## Crystals that contain phosphorus screened for a target mean nearest-neighbour distance

Task: among 12 crystals that contain phosphorus, find one with a mean nearest-neighbour distance of 2.69 Å ± 0.02 Å. Candidates are calculated one by one with PBE+rVV10L in VASP.

The candidates are listed with their known mean atomic masses:

| candidate | mean atomic mass (u) |
|---|---|
| Zn3P2 (Pn-3m) | 52 |
| Cd3P2 (Pn-3m) | 80 |
| SrZn2P2 (P-3m1) | 56 |
| MoP (WC type) | 63 |
| B2PN (P-6m2) | 17 |
| ZrZnP (P-62m) | 63 |
| AlBP2 (P-4m2) | 25 |
| Mg3P2 (Pn-3m) | 27 |
| Ga2AsP (P-4m2) | 61 |
| TaNbMoP3 (P-6) | 77 |
| Li2MnCoP2 (P-4m2) | 32 |
| SnP (rock salt) | 75 |

The selection was guided by earlier results for crystals that contain phosphorus, according to which those with a higher mean atomic mass mostly have a larger mean nearest-neighbour distance.

1. SrZn2P2 is calculated first: 2.58 Å.
2. To raise the value, MoP is calculated (mean atomic mass 63 u, higher): 2.45 Å.
3. Departure from the rule of thumb at MoP: the result moved away from the target. More than the mean atomic mass is involved. The search is continued. Since the result is too low, Cd3P2 follows, its mean atomic mass being higher at 80 u. It gives 2.69 Å.

The crystal sought is therefore this one. No further candidates were examined.